Which of 9 crystals of space group P-3m1 has an effective hole mass of 1.1 mₑ, within 0.1 mₑ? To find out, I calculated the effective hole mass of the candidates one at a time with GLLB-SC in GPAW 26.7.0. The calculations used crystal structures that had previously been relaxed with r2SCAN+D3(BJ).

The following table gives the band gap of the candidates, taken from earlier calculations.

```
candidate   band gap (eV)
TiSn3Se4S4           0.87
HfSn2S6              2.28
CaH2O2               8.32
GeSn3Se4S4           0.61
In4SeS3              1.59
SiSn3Se4S4           1.08
ZrSn3Se4S4           1.41
HfSn4Se10            1.16
MgH2O2               8.37
```

To choose the next candidate, I relied on earlier results for crystals of space group P-3m1: those with a larger band gap mostly show a larger effective hole mass.

1. The first candidate was TiSn3Se4S4, for which the effective hole mass came out as 0.6 mₑ.
2. This value is too low. A larger band gap was called for, so I chose In4SeS3, at 1.59 eV, which gave 0.3 mₑ.
3. Against the rule of thumb, In4SeS3 took the value away from the target, which shows that the band gap is not all that counts. The search continued from there. As the value was too low, I moved to CaH2O2, whose band gap of 8.32 eV is larger. It gave 1.7 mₑ.
4. That is too high, so I took a crystal with a smaller band gap next: HfSn2S6, with a band gap of 2.28 eV. It gave 1.2 mₑ.

This is the crystal sought. The search took four runs in total.